# Tuning the volume per atom of TiNiSi2 (P4/mmm) by biaxial strain in the (001) plane

This section finds, by PBEsol calculations in GPAW, the biaxial strain in the (001) plane at which the volume per atom of TiNiSi2 (P4/mmm) comes within 0.03 Å³ of 12.42 Å³. Calculations are available only at -2, -1, 0, +1 and +2 %.

At 0 %, the calculation yields 12.48 Å³. It is known that stretching a crystal usually gives it more volume. As the value so far is too high, the search continued with -2 %. The result was 12.19 Å³. With the target between the values at -2 % and 0 %, the next setting is -1 %, giving 12.34 Å³. No setting meets the tolerance. The neighbouring settings -1 % and 0 % bracket the target 12.42 Å³, but neither result is close enough. The closest is 0 %, with 12.48 Å³. Linear interpolation between the two results reaches the target at about -0.4 %.